Among 14 crystals that contain tin, the aim was to find one with an effective electron mass of 0.17 mₑ, within 0.03 mₑ. Each candidate was calculated separately with PBE in GPAW. Before the search, the band gap of each candidate was collected from earlier calculations:

```
candidate              band gap (eV)
HfSiGeSnO8 (Cm)                 2.29
Ge4SnTe4S (Cm)                  0.39
Mg2HfSnO6 (I4/m)                2.15
SiGeSn2O8 (Cmmm)                1.12
BaTiSnPbO6 (F-43m)              2.77
Li2ZnSnS4 (I-42m)               1.74
WSnO5 (Pmc2_1)                  1.64
BaSnF4 (P2_1)                   4.00
ZrHfGeSnO6 (R3m)                3.18
BaSrHfSnO6 (I-4)                3.81
SiGe3Sn2N8 (R-3m)               1.54
TiNiSn (half-Heusler)           0.45
HfSi2SnO8 (C2)                  3.40
MgCd2SnS4 (Pmm2)                1.17
```

Among crystals that contain tin, a larger band gap had mostly come with a larger effective electron mass in earlier results, so this trend was followed when picking candidates. The search began with HfSiGeSnO8. Its effective electron mass came out as 0.41 mₑ. Because the result was too high, the search turned to a smaller band gap. MgCd2SnS4, with a band gap of 1.17 eV, gave 0.39 mₑ. To bring the value down, a candidate with a smaller band gap was needed. The choice was Ge4SnTe4S, at 0.39 eV, and its result was 0.17 mₑ. The result was within the tolerance, so this crystal was the one looked for.